Finding the biaxial strain in the (0001) plane at which SiC (P3m1) reaches a target density

We sought the biaxial strain in the (0001) plane at which the density of SiC (P3m1) reaches 3.208 g/cm³, within 0.004 g/cm³, using HSE06 calculations in the unnamed code. Within this study, runs can be made at -0.5, 0, +0.5 and +1 % and at no other setting.

At +1 %, the initial calculation yields 3.181 g/cm³. At this stage the result was too low. It is known that stretching a crystal usually lowers its density, so +0.5 % was chosen next, giving 3.209 g/cm³. This lies within the tolerance, and the search for 3.208 g/cm³ ended after two runs.